### Biaxial strain in the (001) plane and the minimum optical phonon frequency of LuH2 (fluorite)

The task is to find the biaxial strain in the (001) plane at which the minimum optical phonon frequency of LuH2 (fluorite) reaches 977 cm⁻¹, within 2 cm⁻¹. PET-OMat-S calculations in UPET provide the answer. The available runs cover -3, -2, -1 and 0 % and no settings in between.

At -1 %, the first run yields 991 cm⁻¹. Too high. Since one point does not fix the direction, a second run at -3 % follows and yields 1022 cm⁻¹. A linear estimate from the last two results points to roughly -0.1 %, so the next run goes to 0 %, the closest available setting, and returns 978 cm⁻¹. This lies within the tolerance around the target of 977 cm⁻¹, so the search stops after three runs.

The runs described above appear below in chronological order.

| strain (%) | min. optical phonon at Γ (cm⁻¹) |
|---|---|
| -1 | 991 |
| -3 | 1022 |
| 0 | 978 |